Out of 13 crystals that contain indium, I want one whose band gap comes to 0.810 eV within 0.100 eV. The calculations use PBE+D3 in SIESTA 5.4.2, and I do them for one candidate at a time. I collected the volume per atom of the candidates from earlier calculations in the following table.

```
candidate          volume per atom (Å³)
Cs2InCuI6 (Fm-3m)                40.445
Al7InP8 (R3m)                    21.437
GaInAs2 (P-4m2)                  26.494
AlGaInAs3 (Cm)                   25.396
AlInP6O18 (P1)                   12.355
In5SbAs4 (Cm)                    30.609
AlInP2 (R3m)                     23.350
Ga3In2P5 (C2)                    22.909
LuInO3 (Pnma)                    13.072
Zn3In2S6 (P3m1)                  21.430
AlGaIn2N4 (Pm)                   13.473
In4SbAs3 (P-43m)                 30.819
GaInSe2 (R3m)                    27.734
```

Earlier results for crystals that contain indium show that those with a larger volume per atom mostly have a smaller band gap. This relation guides the choice among the candidates. The first calculation, for Zn3In2S6, gives a band gap of 0.200 eV. Below the target, so next comes AlGaIn2N4, whose volume per atom is smaller at 13.473 Å³. It gives 0.816 eV. That matches the target of 0.810 eV, and the search ends after two runs.